This section looks among 11 crystals that contain oxygen for one whose effective electron mass lies within 0.02 mₑ of 0.21 mₑ. Each candidate was calculated in turn with PBE in VASP.

Earlier calculations give the band gap for every candidate, as shown below.

| candidate | band gap (eV) |
|---|---|
| BaSrZr2O6 (Pmm2) | 3.209 |
| Ga2CoO4 (spinel) | 0.778 |
| ZnGaTlO4 (R3m) | 0.326 |
| KSn2BiO6 (C2/m) | 1.876 |
| Si2GeSn3O12 (P1) | 2.471 |
| Li4TiS3O (Cmc2_1) | 1.810 |
| SnO2 (P3_121) | 1.845 |
| MgZnSn2O6 (Pmc2_1) | 1.481 |
| KMg3ZnAsO3 (Amm2) | 0.846 |
| Ca8Bi3SbO2 (Amm2) | 0.870 |
| Ba3Zr2HfO9 (Cmmm) | 3.226 |

For crystals that contain oxygen, earlier results indicate that the effective electron mass is mostly larger where the band gap is larger. I chose the candidates accordingly.

I began with KMg3ZnAsO3, which gave 0.13 mₑ. The value was too low. Ca8Bi3SbO2 has a larger band gap (0.870 eV) and gave 0.22 mₑ. That places the crystal within the tolerance, and the search among the candidates ended there.